I search 11 crystals of space group R3m for a band gap of 3.0 eV, within 0.1 eV. Each candidate gets its own PBE+D3(BJ) calculation in Quantum ESPRESSO 7.5. Before these calculations, PBE serves to relax the crystal structures.

The table below lists the mean atomic mass of each candidate, which is already known.

```
candidate    mean atomic mass (u)
Ga2In2Sb3P                  95.67
AuSbTe2                    143.48
Al4In3As3P4                 57.22
Al4SbAsP2                   45.82
Ga2AsP                      61.34
InBSbP                      69.59
KNO3                        20.22
In2AsP                      83.88
Hg5Se2S3                   125.71
Al2AsP                      39.96
Ga2SbAs                     84.03
```

The choice follows a trend from earlier results for crystals of space group R3m: a higher mean atomic mass mostly comes with a smaller band gap.

First comes Ga2In2Sb3P. Its band gap is 0.0 eV.

Since the result lies below the target, I pick KNO3, whose mean atomic mass is lower at 20.22 u. It gives 3.0 eV.

That is within the tolerance, so this is the crystal the search was for.